**Picking out one of the crystals of three elements by its band gap**

So here's the problem: of 11 crystals of three elements, which one has a band gap of 3.65 eV, to within 0.09 eV? We'll compute the band gap one candidate at a time, with PBE in CP2K. Before these calculations, the crystal structures had already been relaxed with PBEsol. Here's the mean atomic mass of each candidate, known before we start.

```
candidate  structure  mean atomic mass (u)
Na3AgO3     P4_2/mnm                    32
ScGaN2           R3m                    36
Ta6AlPt         Pm-3                   163
Ga3AlN4         P3m1                    37
VGe2Sb           R3m                    79
TiSiGe          P2/c                    50
CdAs2O6        P-31m                    40
CsW3O9        P6/mmm                    64
Si3Ge2Sn        Imm2                    58
SiGeO4         P-3m1                    27
Nb2CN           Imma                    53
```

For crystals of three elements, the mean atomic mass and the band gap have mostly moved in opposite directions in earlier results: a higher mean atomic mass, a smaller band gap. That tells us where to look next. The first candidate is ScGaN2, which gives 2.17 eV. Since that's too low, we look for a lower mean atomic mass. For SiGeO4 the mean atomic mass is 27 u, and the result is 3.69 eV. So the answer is SiGeO4, with 3.69 eV. It took two runs to get there.